**Matching a wanted minimum optical phonon frequency within crystals of space group R-3m**

Which of 12 crystals of space group R-3m has a minimum optical phonon frequency of 115 cm⁻¹, within 3 cm⁻¹? The minimum optical phonon frequency is calculated for one candidate at a time with PET-OMAD-S+D3(BJ) in UPET.

For every candidate, the mean atomic mass is known in advance:

```
candidate	mean atomic mass (u)
Sb2TeSe2	106
ScAl2GaN4	28
YScAl2N4	30
Sb2Te2Se	116
Y3Sc2N5	43
Si3Ge3N8	30
As2Te2Se	97
ZnGeN2	42
Bi2S3	103
YSc6N7	33
Y2ScGaN4	44
ZnSiN2	30
```

Earlier results for crystals of space group R-3m show that those with a higher mean atomic mass mostly have a lower minimum optical phonon frequency. This guides the choice among the candidates. Starting with Y3Sc2N5, we obtain a minimum optical phonon frequency of 100 cm⁻¹. This is too low, so a crystal with a lower mean atomic mass is next: YSc6N7, with 33 u. It gives 96 cm⁻¹. Against the rule of thumb, YSc6N7 lies further from the target. Other factors than the mean atomic mass play a part, and we go on. Since the value falls short of the target, ScAl2GaN4 follows, with a lower mean atomic mass of 28 u. It yields 136 cm⁻¹. Since the value exceeds the target, YScAl2N4 follows, with a higher mean atomic mass of 30 u. It yields 114 cm⁻¹. With a value this close to the target of 115 cm⁻¹, this crystal is the answer, found after four runs.